A survey of films with (11-20) faces in pursuit of a target ionisation energy

Calculations with HSEsol in VASP are used to identify which of 10 films with (11-20) faces reaches an ionisation energy of 6.22 eV, within 0.10 eV. The candidates are treated one at a time. The atomic positions and cell shapes come from a prior relaxation at the PBE level.

Previous calculations have established the band gap of all the candidates, which are summarised in the table below.

```
candidate         crystal structure    film  band gap (eV)
YAlO3(11-20)                   R-3c  10.6 Å           5.50
SnPb2SeS2(11-20)               P3m1   8.5 Å           1.58
MgAlGaO4(11-20)                 R3m   4.8 Å           4.30
YScO3(11-20)                   P3m1   7.1 Å           4.19
InCuO2(11-20)              P6_3/mmc   8.4 Å           1.43
Al5As4P(11-20)                  R3m   8.0 Å           1.84
GeTe(11-20)                     R3m   4.2 Å           0.97
CuAgBr2(11-20)                  R3m   8.4 Å           2.40
AlGaSbAs(11-20)                P3m1   8.4 Å           1.57
HgZnTe2(11-20)                 P3m1   6.8 Å           2.10
```

For films with (11-20) faces, earlier work suggests a general tendency: where the band gap is larger, the ionisation energy is mostly higher as well. The search makes use of this.

The search starts with GeTe(11-20), which gives 5.02 eV. The last result lies below the target, which points to a crystal with a larger band gap. HgZnTe2(11-20), at 2.10 eV, produces 5.90 eV. A linear estimate from the last two results gives a band gap of about 2.51 eV. CuAgBr2(11-20) is nearest among those left. Its band gap is 2.40 eV, and it gives 6.43 eV. The results gathered so far, read alongside the guiding rule, place the band gap of the sought crystal somewhere between 2.10 eV and 2.40 eV. No untested candidate sits within those bounds, and so the search ends here. The closest value came from CuAgBr2(11-20), with 6.43 eV.